# How the biaxial strain in the (0001) plane sets the strain normal to the plane of Al6GaSb2As5 (R3m)

Using UPET with PET-OMat-S, we search for the biaxial strain in the (0001) plane at which the strain normal to the plane of Al6GaSb2As5 (R3m) comes to 0.77 % within 0.08 %. We can run calculations at -1.6, -0.8, +0.8 and +1.6 %, and at no other settings.

The first run, at −0.8 %, gives 0.40 %. It is well established that a crystal that is stretched in a plane usually gets thinner across it. With the current value too low, the sensible next choice is −1.6 %, and it yields 0.82 %. That meets the target: at −1.6 %, the result is 0.82 %, after two runs in total.